At which biaxial strain in the (0001) plane the density of Lu (hcp) reaches 9.55 g/cm³, within 0.02 g/cm³, is determined below by a series of r2SCAN calculations in the unnamed plane-wave code. The available runs are restricted to the settings 0, +1, +2 and +3 %.

A first calculation at +1 % gives 9.87 g/cm³. As the current value is too high and stretching a crystal usually lowers its density, the search moves to +2 %. The result there is 9.71 g/cm³. The last two results, joined by a straight line, reach the target at roughly +3.0 %. At +3 %, the nearest available setting, the result is 9.56 g/cm³. The result agrees with the target of 9.55 g/cm³ within the tolerance, so no further run is needed.